On the strain along [010] under uniaxial stress required for a given minimum direct gap in ZrHfTi2O8 (Pm)

This page records a search for the strain along [010] under uniaxial stress that brings the minimum direct gap of ZrHfTi2O8 (Pm) to 2.92 eV (tolerance 0.01 eV), using PBEsol as implemented in SIESTA. The setting may take the values -0.75, 0, +0.75 and +1.5 % and no others.

Starting at -0.75 %, the calculation returns 3.14 eV. The value from the first run, taken at an end of the range, was too high. Since the search cannot go further in that direction, it proceeds to 0 %, where the value is 3.09 eV. Moving in the same direction, the search continues at +1.5 %, as the previous step fell short. The result is 2.92 eV. The result is within the tolerance, so no further runs are needed. The search required three runs in total.